Our task is to find the biaxial strain in the (010) plane at which Li4Cu3Au3Ge2 (Cm) has a mean nearest-neighbour distance of 2.6470 Å, within 0.0030 Å. We shall do this by running PET-MAD-S 1.6 calculations in UPET 0.3.1. Each calculation has to use one of the settings listed here: 0, +1.2, +2.4 and +3.6 %.

The first run, at 0 %, gives 2.6007 Å. At the moment the value is too low. It helps to recall that stretching a crystal usually moves its atoms apart. Following this, we choose +2.4 %, and the result is 2.6460 Å. This is within the tolerance, so the search ends here.